The question here is which strain along [110] under uniaxial stress gives Nb3Pt (Pm-3n) a volume per atom of 17.48 Å³, within 0.01 Å³, and we settled it with PET-OMat-S calculations in UPET. The available runs are restricted to -2, -1, 0, +1 and +2 %, and intermediate settings were not computed.

A first calculation at +1 % yields 17.64 Å³. The value so far is too high, and since stretching a crystal usually gives it more volume, the next run moved to 0 %, which gave 17.57 Å³. From a straight line through the two latest points, the target should lie at about -1.3 %. The closest setting, -1 %, gives 17.52 Å³. By a linear estimate from the last two results the target lies near -1.8 %, so the next run was at -2 %, the closest available, giving 17.46 Å³. None of the available settings gives a result within the tolerance of the target. The target, 17.48 Å³, sits between the results at the adjacent settings -2 % and -1 %. The closer one is -2 %, at 17.46 Å³, and linear interpolation places the target at roughly -1.7 %.